### Which biaxial strain in the (001) plane puts the band gap of Hf2TiGeO8 (Cm) where I want it

I want to find the biaxial strain in the (001) plane at which the band gap of Hf2TiGeO8 (Cm) reaches 3.03 eV, within 0.01 eV, using PBEsol calculations in Quantum ESPRESSO. Runs are possible at -0.5, 0, +0.5 and +1 % and at no other setting.

First setting tried: 0 %. Result: 3.09 eV. That is too high, and one run does not tell me which way to go, so I made a second run at +0.5 %. It gives 3.06 eV. Drawing a straight line through the last two points puts the target near +1.00 %. At +1 %, the nearest available, the result is 3.03 eV. This is within tolerance, so the search ends after three runs.